Finding the strain along [1-100] under uniaxial stress that gives Zr2HfWF12 (R-3m) a chosen uniaxial stress

For Zr2HfWF12 (R-3m), I searched for the strain along [1-100] under uniaxial stress that gives a uniaxial stress of -0.465 GPa within 0.050 GPa, using calculations with LDA in the unnamed plane-wave code. Only -1.5, -0.75, +0.75 and +1.5 % could be used as settings in my runs.

The first calculation was at -0.75 %, and the result was -0.258 GPa. Because more stretching needs more tensile stress, and my value was too high, I tried -1.5 % next and obtained -0.458 GPa. That is close enough to the target of -0.465 GPa, and the search ended after two runs.